Using r2SCAN in Quantum ESPRESSO 7.5, I calculated the density of states near the Fermi level for one candidate at a time, to find which of 9 crystals that contain molybdenum reaches 0.38 states/eV per atom within 0.01 states/eV per atom. All structures had first been relaxed with PBE+D3(BJ), and the calculations were made on those.

Below is the mean atomic mass of every candidate, which did not need to be calculated:

```
candidate  structure  mean atomic mass (u)
WMoP2Br2       P-6m2                    84
WMoP2Cl2       P-6m2                    69
MoS2            R-3m                    53
ReMoP2Br2      P-6m2                    84
MoS2       CdI2 type                    53
VMoS4          P-6m2                    46
TaMoS4         P-6m2                    68
TiMoS4            Pm                    45
NbMoS4         P-6m2                    53
```

In earlier results for crystals that contain molybdenum, the mean atomic masses and densities of states near the Fermi level mostly rise together, a higher mean atomic mass going with a higher density of states near the Fermi level. I used this when choosing among the candidates.

Starting with WMoP2Cl2, I obtained a density of states near the Fermi level of 0.64 states/eV per atom. To bring the value down, the next crystal needed a lower mean atomic mass. I took MoS2 (R-3m), with 53 u, and the result was 0.33 states/eV per atom. To bring the value up, the next crystal needed a higher mean atomic mass. I took TaMoS4, with 68 u, and the result was 0.38 states/eV per atom. The search can stop here, as this crystal matches the target value, 0.38 states/eV per atom.